To find a crystal among 10 crystals of space group P3m1 with a Young's modulus of 260.0 GPa (within 9.0 GPa), candidates were calculated one after another at the MACE-MPA-0 level using MACE 0.3.16.

From earlier calculations, the volume per atom is available for all candidates. These values are listed below.

| candidate | volume per atom (Å³) |
|---|---|
| GaAuS2 | 22.5 |
| TiTa4NbC2N4 | 10.9 |
| MnCoTeSe | 18.7 |
| Mg3HgSeS3 | 25.2 |
| MnNiPt | 13.8 |
| NiAuPdSn | 19.0 |
| TiNb2GeC4 | 13.1 |
| HfMoC | 13.7 |
| Zn3CuO4 | 12.3 |
| VSi3C4 | 10.8 |

Since earlier results for crystals of space group P3m1 show that a larger volume per atom mostly goes with a lower Young's modulus, the candidates are chosen with this in mind.

The first candidate is NiAuPdSn, with a calculated Young's modulus of 44.1 GPa.

With the result below the target, we turned to TiTa4NbC2N4, whose volume per atom of 10.9 Å³ is smaller, and found 265.1 GPa.

Since this lies within the tolerance, this crystal is the one that was looked for, and two runs were needed in all.